The question is which of 10 crystals that contain silicon has a density of 5.665 g/cm³, within 0.200 g/cm³. The density is calculated with RPBE in SIESTA 5.4.2, one candidate at a time. Each candidate comes with a known mean atomic mass, listed here.

| candidate | structure | mean atomic mass (u) |
|---|---|---|
| TiSi2SnO8 | Pmmm | 29 |
| SiO2 | P6_3/mmc | 20 |
| ZrTaSiGe | Pm | 93 |
| ZrNbSi2 | Pmmm | 60 |
| HfSi2SnO8 | Immm | 40 |
| ZrHfCo4Si4 | Cmmm | 62 |
| NiPd3Pt4Si8 | Pm | 86 |
| Co2Pd2Si3Ge | Pm | 61 |
| ZrSi2O6 | C2 | 27 |
| SiGe | C2/c | 50 |

Among crystals that contain silicon, a higher mean atomic mass mostly goes with a higher density, according to earlier results. The search uses this trend to pick the next candidate.

The first candidate is SiO2, with a density of 1.872 g/cm³.

This is too low, so a crystal with a higher mean atomic mass is next: ZrNbSi2, with 60 u. It gives 5.771 g/cm³.

The search therefore ends here, with this crystal as the one sought.